Target elastic constant C11 in crystals of space group R-3

Task: find which of 13 crystals of space group R-3 has an elastic constant C11 of 93.66 GPa, within 10.00 GPa. Elastic constant C11 calculated one candidate at a time with PBEsol in GPAW 26.7.0.

Mean nearest-neighbour distance for each candidate, from earlier calculations:

| candidate | mean nearest-neighbour distance (Å) |
|---|---|
| CaMgSi2O6 | 1.862 |
| MgTiSe3 | 2.560 |
| Y2ScAlO6 | 1.987 |
| SiSn3O8 | 1.907 |
| ZrCu2WO6 | 1.960 |
| C | 1.494 |
| CaAl2SnO6 | 1.959 |
| CaMgGe2O6 | 1.950 |
| LiNbS3 | 2.368 |
| HfZnO3 | 2.038 |
| Al6Ru | 2.695 |
| GePbB2O6 | 1.550 |
| MgTiS3 | 2.404 |

Among crystals of space group R-3, those with a larger mean nearest-neighbour distance have mostly had a lower elastic constant C11 in earlier results, so the search uses mean nearest-neighbour distance as a guide. First candidate: SiSn3O8. Elastic constant C11: 421.43 GPa. Above target. The next candidate, LiNbS3, has a larger mean nearest-neighbour distance of 2.368 Å and returns 88.07 GPa. Result for LiNbS3: 88.07 GPa. Within tolerance. Search ends.